**Adjustment of thickness of a film with (110) faces to reach a specified electron affinity for HgSe (zinc blende)**

This search addresses the thickness of a film with (110) faces at which HgSe (zinc blende) attains an electron affinity of 4.92 eV (tolerance 0.03 eV), using GPAW with local orbitals at the PBE level. The search was confined to the discrete settings 6.7, 11.1, 15.5 and 20 Å.

The first run, at 15.5 Å, gives 5.10 eV.
The result is too high. Since a single run does not indicate which direction to take, a further calculation at 20 Å is made, yielding 5.20 eV.
Since the previous step increased the deviation, a run on the opposite side, at 11.1 Å, is performed and gives 4.93 eV.
The tolerance is therefore satisfied, and the search was completed after three runs.

Every run is reported in the table below in the order in which it was made.

```
thickness (Å),electron affinity (eV)
15.5,5.10
20,5.20
11.1,4.93
```